The density of YGaN2 (P-4m2) is to be brought to 5.190 g/cm³, within 0.020 g/cm³. The required pressure is found by runs with optB88-vdW, done in CP2K 2026.2. Calculations can be carried out at 0, 2.5, 5 and 7.5 GPa, and at no other settings.

First, 0 GPa is tried. It gives 5.153 g/cm³. The present value is too low. The side to search is set by a known relation: pressure raises the density. Accordingly 2.5 GPa is used. It yields 5.251 g/cm³. No setting meets the tolerance. The target of 5.190 g/cm³ lies between the results of 0 GPa and 2.5 GPa, which are neighbours among the available settings. Neither result is close enough. The nearest is obtained with 0 GPa, at 5.153 g/cm³. A straight line between the two results reaches the target at about 0.9 GPa.